We have been working through 15 crystals that contain germanium to find one with an elastic constant C11 of 65.51 GPa, within 6.00 GPa, by calculating the elastic constant C11 of each candidate in turn with PET-OMAD-S in UPET 0.3.1.

The table below lists the mean nearest-neighbour distance of the candidates, taken from calculations carried out earlier.

| candidate | structure | mean nearest-neighbour distance (Å) |
|---|---|---|
| CdAg2GeSe4 | I-42m | 2.4790 |
| Ge2SnPb2 | R3m | 2.6980 |
| MgGeSe3 | R-3 | 2.5643 |
| Si6GeC7 | R3m | 1.8930 |
| Ti3V3GaGe | R3 | 2.4859 |
| HfGeSe | P4/nmm | 2.7141 |
| GeSnPb4 | P3m1 | 2.8523 |
| Si7Ge4PbC4 | P3m1 | 2.1036 |
| GeSnTeSe | P4/mmm | 2.9514 |
| Li4Au2GePb | R3m | 2.6430 |
| SrGe2 | CdI2 type | 2.7529 |
| SiGe | P6_3/mmc | 2.3706 |
| Ti3NbGe2 | I4mm | 2.6213 |
| Cu2HgGeTe4 | I-42m | 2.5941 |
| CuGePS | R3m | 2.2142 |

Within crystals that contain germanium, earlier results show the mean nearest-neighbour distance and the elastic constant C11 moving in opposite directions for the most part, with a larger mean nearest-neighbour distance mostly meaning a lower elastic constant C11, and this informed the order of the search.

A first calculation, for SiGe, yielded an elastic constant C11 of 143.65 GPa. This is too high, so we turned next to a crystal with a larger mean nearest-neighbour distance, namely Cu2HgGeTe4, whose mean nearest-neighbour distance is 2.5941 Å. It gave 67.19 GPa. The calculation for Cu2HgGeTe4 gave 67.19 GPa, which satisfies the target of 65.51 GPa. In total the search took two runs.